Which of the 8 crystals of space group P6/mmm has a density of 9.66 g/cm³? A result within 0.20 g/cm³ is accepted, and the density is obtained for each candidate separately from PBE calculations in the unnamed plane-wave code. The following table gives the known mean atomic mass of every candidate.

```
candidate  mean atomic mass (u)
KSi2Sb3                    76.8
SiSeF2                     36.3
GaCo                       64.3
BaTa3O2                   118.7
SbAsN2                     56.2
MgBe2Te2O                  52.3
Al2GaSb3                   81.5
Cu3W2                     111.7
```

For crystals of space group P6/mmm, earlier results indicate that the density is mostly higher where the mean atomic mass is higher. This trend is used in choosing the next candidate. The first candidate is Al2GaSb3, and its density is found to be 4.79 g/cm³. A value below the target calls for a crystal with a higher mean atomic mass. The choice falls on BaTa3O2 (118.7 u), which yields 9.72 g/cm³. Since the target of 9.66 g/cm³ is met within the tolerance, this crystal is taken as the answer.